### Finding the pressure at which Sc (hcp) reaches a target maximum zone-centre phonon frequency without LO shift

Using SIESTA 5.4.2 with PBE, we search for the pressure that gives Sc (hcp) a maximum zone-centre phonon frequency without LO shift of 252.55 cm⁻¹, accepting any result within 1.00 cm⁻¹ of this value. Within the present set of calculations, the setting can take only the values 0, 1.5, 3 and 6 GPa, and values in between are not accessible.

A first calculation at 0 GPa gives a value of 228.60 cm⁻¹. The extreme setting used in the first run produced a value that was too low, which leaves only one side of the range open. The run with 1.5 GPa follows and gives 235.41 cm⁻¹. Drawing a straight line through the two most recent results, we estimate that the target is reached near 5.3 GPa. We therefore run at 6 GPa, the closest available setting, and obtain 256.45 cm⁻¹.

Because the runs at 1.5 GPa and 6 GPa fall on either side of the target, the next calculation is placed at 3 GPa, between them, and yields 253.06 cm⁻¹. That is close enough to the target, so the search stops at this point, having taken four runs. An interpolation between the calculated points indicates that the value would equal 252.55 cm⁻¹ at roughly 2.96 GPa.